I looked for a shear modulus of 137.89 GPa, within 6.00 GPa, among 15 crystals that contain molybdenum. Each candidate was calculated in turn, using PBEsol in the unnamed code.

The table lists the formation energy of every candidate. These values come from earlier calculations.

```
candidate            formation energy (eV/atom)
CuMo (P4/mmm)                              0.22
MoP2 (Cmc2_1)                             -0.64
TaMoCO (P3m1)                             -0.85
Ta5W4Mo (P4/mmm)                          -0.12
V3MoC2 (P-3m1)                            -0.46
TiMoN2 (P6_3/mmc)                         -1.14
HfMoCN (P3m1)                             -0.70
Ta2Nb3MoC6 (P3m1)                         -0.54
HfMo2 (cubic Laves)                       -0.16
Nb2Mo3 (I4/mmm)                           -0.12
Ti2MoN3 (I4/mmm)                          -1.38
TiAl2Mo3C2 (P3m1)                         -0.40
VMoC2 (R3m)                                0.29
NbMoSi4 (Cmmm)                            -0.57
MoSiGe (I4mm)                             -0.40
```

For crystals that contain molybdenum, earlier results show a clear trend. A higher formation energy usually means a lower shear modulus. So I picked candidates with that in mind.

1. Ta5W4Mo came first, with a result of 81.75 GPa.
2. That is too low, so I picked a crystal with a lower formation energy: MoP2, at -0.64 eV/atom. It gave 135.90 GPa.

This one fits, so I stopped here.